### Screening crystals that contain selenium for a target volume per atom

The question addressed is which of 16 crystals that contain selenium reaches a volume per atom of 23.359 Å³, within 0.500 Å³. The volume per atom is obtained candidate by candidate from PET-MAD-S 1.6 calculations in UPET.

As a basis for the selection, the table lists the previously known mean atomic mass of each candidate.

| candidate | mean atomic mass (u) |
|---|---|
| Ga4Te2Se3S (Cm) | 80 |
| Hg5SeS4 (Immm) | 121 |
| Cd4Te2SeS (Cm) | 102 |
| Be4TeSe3 (P-43m) | 50 |
| PtSe (zinc blende) | 137 |
| Cd5SeS4 (I-4m2) | 77 |
| MgCu3Se2S2 (P3m1) | 55 |
| Al2CuAgSe4 (I-4) | 68 |
| MgZnSnSe4 (Aem2) | 75 |
| CdHg4Se5 (I-4m2) | 131 |
| MgCdSe2 (P-4m2) | 74 |
| PbSe (zinc blende) | 143 |
| Sn2Te3Se (Pm) | 117 |
| Zn6Se5S (Cm) | 68 |
| Sn4Se3S5 (Cm) | 73 |
| ZnBeSe2 (P3m1) | 58 |

Among crystals that contain selenium, a higher mean atomic mass has in earlier results mostly gone with a larger volume per atom, and the selection is guided accordingly.

1. The search begins with Sn4Se3S5, which gives 24.857 Å³.
2. The value is above the target. A lower mean atomic mass is therefore sought, and Al2CuAgSe4 (68 u) is calculated next, giving 23.071 Å³.

Accordingly, this is the crystal sought, and the search is concluded.